Aim of these runs: find the shear strain between [001] and [110] at which the mean nearest-neighbour distance of KTaO3 (cubic perovskite) comes to 2.153 Å within 0.001 Å. Method: r2SCAN, program: the unnamed code. The settings available to me are 0, +1.8, +3.6 and +5.4 %, and no others.

At 0 % the first run gives 2.160 Å. The first run already sat at an end of the available settings and gave a value that is too high. Only one direction is left to try. I took +3.6 %, which gives 2.153 Å. Close enough to 2.153 Å. I stop the search after two runs.